The aim is to find the share of Cu replaced by Al at which SrCuO2 (P4/mmm) has a distance to the site's neighbours of 1.9510 Å (within 0.0060 Å), using r2SCAN calculations carried out with the unnamed plane-wave code. Only the settings 0, 8.33, 12.5 and 25 % were accessible in the calculations.

The first run, at 8.33 %, gives 1.8442 Å.

This is below the target, and since a single run does not show which direction to take, a second run follows at 0 %, giving 1.9531 Å.

Since this is within the tolerance, no further runs are needed, and the search is complete after two runs.

Between the runs, interpolation gives about 0.16 % as the setting for exactly 1.9510 Å.